### Searching among films with (11-20) faces for a particular ionisation energy

The task: find among 12 films with (11-20) faces one whose ionisation energy is 5.9 eV, within 0.1 eV. I worked through the candidates one at a time with PBEsol+D3(BJ) in GPAW 26.7.0. The geometries were relaxed beforehand, using PBEsol. Before choosing, it helps to look at the band gap of the candidates, which earlier calculations have already supplied. The table below gathers them.

```
candidate       crystal structure                    film  band gap (eV)
Ge3Sn(11-20)                 P3m1         8.3 Å, H-capped           1.11
Si3SnC4(11-20)               P3m1                   8.0 Å           0.29
ZnSiN2(11-20)                P3m1                   6.1 Å           1.34
AlGaO3(11-20)                 R3c                   7.3 Å           2.28
LiBr(11-20)                     –  8 Å, Br at the surface           5.04
ZnHgS2(11-20)                P3m1                   7.9 Å           1.57
In2SbP(11-20)                 R3m                   8.8 Å           0.99
Ga2SbAs(11-20)                  –  8 Å, As at the surface           0.81
ZnS(11-20)               wurtzite                   7.6 Å           2.71
GaInP2(11-20)                P3m1                   6.0 Å           1.07
Ga2AsN(11-20)                P3m1                   3.6 Å           2.05
Mg4AlSb(11-20)               R-3m                   4.7 Å           0.40
```

In earlier results for films with (11-20) faces, a larger band gap is mostly paired with a higher ionisation energy. I used that pattern to decide which candidate to try.

First up is Ga2SbAs(11-20), with an ionisation energy of 4.7 eV. The value is too low, so the next candidate has a larger band gap: AlGaO3(11-20), at 2.28 eV, giving 7.1 eV. Drawing a straight line through the last two results, I expect the target near a band gap of 1.55 eV. The closest candidate left is ZnHgS2(11-20), at 1.57 eV, which gives 5.9 eV. That value is what I was looking for, so the search ends with this crystal.